Screening crystals of space group C2/m that contain iron by net spin moment per atom outside the frozen 4f shells

The aim is to find, among 12 crystals of space group C2/m that contain iron, a crystal whose net spin moment per atom outside the frozen 4f shells is 1.32 μB within 0.07 μB. We use PBE in VASP 6.6.1 and calculate one candidate at a time.

The table below lists the volume per atom of each candidate, taken from earlier calculations.

```
candidate	volume per atom (Å³)
Nd7Fe4B9	18.0
Tm3FeSi3	18.9
Tb2FeSi2	19.1
Sm2Fe17C2	12.8
Sm2Y6Fe5C12	14.5
Sm2Mn2Al2Fe13	13.5
Nd2Fe13Co4B2	13.0
Dy2Fe15Co2C	12.9
Dy2Ga3Fe14C2	12.7
Ho8FeRh4B12	14.1
Pr2FeSiGe5	20.4
Er3FeSi3	19.1
```

The choice is guided by a trend seen in earlier results for crystals of space group C2/m that contain iron: a larger volume per atom mostly means a smaller net spin moment per atom outside the frozen 4f shells.

We start with Dy2Fe15Co2C, which gives 1.74 μB. This is too high, so we go to a crystal with a larger volume per atom: Ho8FeRh4B12, whose volume per atom is 14.1 Å³. It gives 0.00 μB. A straight line through the last two results puts the target at a volume per atom of about 13.2 Å³. Of the crystals left, Nd2Fe13Co4B2 comes nearest, at 13.0 Å³, and gives 1.58 μB. Linear estimation from the last two results points to a volume per atom of about 13.2 Å³. Next is Sm2Mn2Al2Fe13, closest at 13.5 Å³, giving 1.28 μB. So this is the crystal that matches the target of 1.32 μB, and the search ends.